For Al3As2P (Imm2), the question is which pressure gives a maximum zone-centre phonon frequency without LO shift of 448.7 cm⁻¹ within 2.0 cm⁻¹. Each run is a PBE calculation in VASP 6.6.1. The answer is limited to the computed settings, which are 0, 1.5, 3 and 6 GPa.

The first run, at 3 GPa, gives 429.3 cm⁻¹. Below target, direction unknown: a run at 0 GPa gives 407.9 cm⁻¹.

The last two results, joined by a straight line, point to about 5.7 GPa. At 6 GPa, the nearest setting, the result is 448.8 cm⁻¹. With this run the target of 448.7 cm⁻¹ is reached within the tolerance, after three runs in all.